The question here is which of 12 films that contain silicon has an ionisation energy of 5.070 eV, within 0.090 eV. The ionisation energy is calculated with PBEsol in VASP 6.6.1, one candidate at a time. These values were computed on structures that had already been relaxed with PBE. Here is the band gap of each candidate, as known from earlier calculations:

```json
[
  {"candidate": "SiGeN2O(010)", "crystal structure": "Cc", "film": "11.4 Å", "band gap (eV)": 2.318},
  {"candidate": "SnGeSiC(11-20)", "crystal structure": "R3m", "film": "3.8 Å", "band gap (eV)": 0.817},
  {"candidate": "Mg6SiGeSn(100)", "crystal structure": "Imm2", "film": "9.2 Å", "band gap (eV)": 0.374},
  {"candidate": "TiSiO4(100)", "crystal structure": "Pmn2_1", "film": "8.5 Å", "band gap (eV)": 2.145},
  {"candidate": "ZnSiAsP(11-20)", "crystal structure": "R3m", "film": "3.9 Å", "band gap (eV)": 0.481},
  {"candidate": "Si2GeSn(11-20)", "crystal structure": "R3m", "film": "6.2 Å, H-capped", "band gap (eV)": 1.339},
  {"candidate": "SiC(11-20)", "crystal structure": "P-6m2", "film": "9.3 Å", "band gap (eV)": 0.674},
  {"candidate": "Si2GeC(11-20)", "crystal structure": "R3m", "film": "3.4 Å", "band gap (eV)": 0.577},
  {"candidate": "Si5Ge2C(100)", "crystal structure": "I-4", "film": "10.5 Å", "band gap (eV)": 0.421},
  {"candidate": "SiGe5(11-20)", "crystal structure": "P3m1", "film": "4.0 Å, H-capped", "band gap (eV)": 1.826},
  {"candidate": "HfSiO4(010)", "crystal structure": "Cmmm", "film": "6.6 Å", "band gap (eV)": 2.001},
  {"candidate": "Si2Sn(010)", "crystal structure": "Imm2", "film": "18.6 Å, H-capped", "band gap (eV)": 0.418}
]
```

Earlier results for films that contain silicon show that those with a larger band gap mostly have a higher ionisation energy, so I used that to guide the choice.

Starting with ZnSiAsP(11-20), the result was 4.905 eV. That is too low, so the next candidate has a larger band gap: SiC(11-20), with 0.674 eV. It gave 5.048 eV. With 5.048 eV, SiC(11-20) meets the target of 5.070 eV. In all, this took two runs.